### Pressure required for a target volume per atom in Si5Sn2C (Cmm2)

Target: a volume per atom of 20.150 Å³ for Si5Sn2C (Cmm2), within 0.040 Å³. Variable: pressure. Method: r2SCAN in VASP. The available settings are limited to 0, 1, 2, 3 and 4 GPa.

The first run, at 2 GPa, gives 19.951 Å³. The result so far is too low, and pressure lowers the volume per atom. This points to 1 GPa, which gives 20.159 Å³. This is within tolerance. The search ends.